For Hf2SiN4 (I-42d), we search for the biaxial strain in the (001) plane that gives an in-plane stress of -8.330 GPa, with a tolerance of 0.800 GPa. The calculations use PBE in VASP. Calculations are limited to this set: -2.4, -1.2, +1.2 and +2.4 %.

At -1.2 %, our first calculation gives -4.243 GPa. It helps to remember that more stretching needs more tensile stress. Our value is too high, so -2.4 % is the next setting on the right side, and it gives -8.346 GPa. That is close enough to -8.330 GPa, and the search ends after two runs.